# Finding the biaxial strain in the (0001) plane that gives Si3N4 (P31c) a target maximum zone-centre phonon frequency without LO shift

We determine the biaxial strain in the (0001) plane at which Si3N4 (P31c) has a maximum zone-centre phonon frequency without LO shift of 1078 cm⁻¹. The tolerance is 3 cm⁻¹. Calculations use PBEsol as implemented in the unnamed plane-wave code. Calculations are available only at -3.6, -2.4, -1.2 and 0 %.

We begin with -1.2 %, which gives 1031 cm⁻¹. This value is too low. One run does not show the direction, so we try -2.4 %. It gives 1055 cm⁻¹.

We draw a straight line through the last two results. It reaches the target at about -3.5 %. At -3.6 %, the nearest option, we obtain 1080 cm⁻¹. With this result inside the tolerance, the search stops.